Which biaxial strain in its plane brings the electron affinity of GaTe (single layer) to 4.16 eV, within 0.01 eV? Calculations with LDA, carried out in VASP, settle this. Calculations can be run only at the settings 0, +0.75, +1.5 and +3 %.

Starting at +1.5 %, we obtain 4.04 eV. With the value below the target, a probe at 0 % follows. It returns 3.98 eV. This moved the result further from the target. The opposite side is tried next, at +3 %, with a result of 4.16 eV. With this result the target is met within the tolerance. In total the search took three runs.

The table below lists all runs described above in the order in which they were made.

```
strain (%)  electron affinity (eV)
1.5                           4.04
0                             3.98
3                             4.16
```